The question is simple: for which biaxial strain in the (0001) plane does the mean nearest-neighbour distance of V2Se3S (P3m1) come to 2.4404 Å, within a margin of 0.0020 Å? Calculations with PBE+D3(BJ) in VASP supply the answer. Only certain settings are open to the calculations here, namely -2, -1, 0, +1 and +2 %.

Starting at −2 %, we obtain 2.4160 Å. So far the value is too low. Since stretching a crystal usually moves its atoms apart, the next setting to try is −1 %, which gives 2.4237 Å. If the last two results are joined by a straight line, the target lies at about +1.2 %. The nearest setting available, +1 %, gives 2.4397 Å. That is within the tolerance, so the search stops here.